Biaxial strain in the (001) plane needed for a given band gap in P3N5 (Imm2)

The question here is at which biaxial strain in the (001) plane the band gap of P3N5 (Imm2) reaches 2.536 eV, within 0.009 eV. It is answered with PBE+D3(BJ) calculations in SIESTA. The geometries are taken from an earlier relaxation carried out with LDA. For this question the available runs cover -3.6, -2.4, -1.2 and 0 % only.

The first run, at 0 %, gives 2.571 eV. Too high at the extreme setting, so the next run moves inward. At -2.4 % the result is 2.484 eV. A linear estimate from the last two results puts the target near -1.0 %, so the next run is at -1.2 %, the closest setting available, and gives 2.538 eV. The result lies within the allowed deviation from the target, so the search ends after three runs.

For reference, every run mentioned so far appears below, in the sequence in which it was performed.

```
strain (%)  band gap (eV)
0                   2.571
-2.4                2.484
-1.2                2.538
```